# Finding the pressure that gives CaMg2Bi2 (P-3m1) a target elastic constant C33

Target: an elastic constant C33 of 67 GPa for CaMg2Bi2 (P-3m1), give or take 1 GPa. The setting to find is the pressure. Calculations are done with PBEsol in VASP. The available settings are 0, 1, 2 and 4 GPa. There are no runs at any other setting.

First run, at 2 GPa: 71 GPa.

Too high, and one run alone gives no direction. At 0 GPa the result is 62 GPa.

A straight line through the last two runs reaches the target at about 1.1 GPa. The nearest available setting is 1 GPa, which gives 67 GPa.

That is close enough to 67 GPa, within the tolerance, so the search ends after three runs.